Among 13 crystals that contain zirconium, one with a maximum zone-centre phonon frequency without LO shift of 645.2 cm⁻¹, within 20.0 cm⁻¹, is sought. Candidates are calculated one at a time with r2SCAN in VASP 6.6.1. For each candidate, the volume per atom from earlier calculations is as follows.

| candidate | structure | volume per atom (Å³) |
|---|---|---|
| ZrTa2C3 | P-3m1 | 11.71 |
| MgZrAlIr | F-43m | 16.54 |
| ZrTe | NiAs type | 24.14 |
| BaSrZr2O6 | R3m | 14.60 |
| ZrRh | CsCl type | 17.69 |
| ZrPtGe | half-Heusler | 19.58 |
| ZrBeSi | P6_3/mmc | 14.53 |
| ZrHf3O8 | Cmmm | 10.72 |
| ZrCrN2 | P4/mmm | 10.94 |
| ZrHfB2 | P4/mmm | 14.41 |
| ZrHfO4 | R-3m | 10.81 |
| ZrO2 | fluorite | 10.99 |
| Zr3Sn | Pm-3n | 22.37 |

Among crystals that contain zirconium, those with a larger volume per atom have mostly had a lower maximum zone-centre phonon frequency without LO shift in earlier results, and the choice of candidates follows this.

1. The search starts with MgZrAlIr, whose maximum zone-centre phonon frequency without LO shift comes out as 338.4 cm⁻¹.
2. Since the value is too low, the search moves to a smaller volume per atom: ZrHf3O8 (10.72 Å³), giving 711.4 cm⁻¹.
3. By a straight line through the last two results, the target lies at a volume per atom of about 11.75 Å³. ZrTa2C3 (11.71 Å³) is nearest and yields 657.3 cm⁻¹.

The value falls inside the tolerance, so the search stops with this crystal.